The pressure at which the density of KLiH2S2 (P-4m2) attains 1.98 g/cm³, to within 0.04 g/cm³, is to be determined. For this purpose, calculations are carried out with PBEsol using ABINIT 10.8.3. The settings open to calculation are restricted to 0, 4, 8, 12 and 16 GPa.

The starting point is 0 GPa, for which 1.60 g/cm³ is found. The value obtained so far is too low. Since pressure raises the density, the next run is made at 4 GPa, which gives 1.96 g/cm³. The tolerance is thereby met, and no further runs are needed.